Using PBEsol in FLEUR MaX-R8.1, we go through 11 crystals of space group P2/m one by one, looking for a degree of spin polarisation near the Fermi level of 53.2 % within 2.0 %. We took structures that had already been relaxed with PBE.

The table below lists the mean atomic mass of each candidate, which is already known.

| candidate | mean atomic mass (u) |
|---|---|
| AlCo | 43 |
| MnFe2CoPt2 | 103 |
| FeMo3N4 | 50 |
| Fe2CoCu | 59 |
| Fe2CoPd | 69 |
| MnFe2CoNi2 | 57 |
| MnFeCo2 | 57 |
| CoCu2Ag | 73 |
| Hf2TiVN4 | 64 |
| Fe3Pt | 91 |
| Ti2FeMo | 62 |

To pick the next candidate, it helps that in earlier results for crystals of space group P2/m, those with a higher mean atomic mass mostly had a higher degree of spin polarisation near the Fermi level.

First up is Fe2CoPd, with a degree of spin polarisation near the Fermi level of 69.8 %. The value lies above the target, and Fe2CoCu, whose mean atomic mass of 59 u is lower, is tried next. The result is 54.0 %. This crystal meets the requirement, which finishes the search after two runs.